Among 8 crystals of three elements, we seek one whose shear modulus is 108.08 GPa within 4.00 GPa, calculating candidates one by one with MACE-MPA-0 in MACE.

The volume per atom of every candidate is already known from previous calculations. The values are as follows.

```
candidate  structure  volume per atom (Å³)
Ba2SrO3         Cmcm                  20.3
MnFeNi6         Pmm2                  11.3
CuAg2Bi         P3m1                  20.8
Al2GaN3       Cmc2_1                  11.0
Ga3In5Au4      P-43m                  23.2
NbCr2Si6        C222                  13.0
TiAlN2         P-4m2                  11.3
ErNbO2          R-3m                  12.3
```

In earlier results for crystals of three elements, the volumes per atom and shear moduli have mostly moved in opposite directions, a larger volume per atom usually meaning a lower shear modulus. The selection follows this pattern. We begin with MnFeNi6, which gives 83.42 GPa. This is too low, so a crystal with a smaller volume per atom is taken next: Al2GaN3, whose volume per atom is 11.0 Å³. It gives 106.95 GPa. As the value lies within the tolerance of the target, this crystal is the one sought, found after two runs.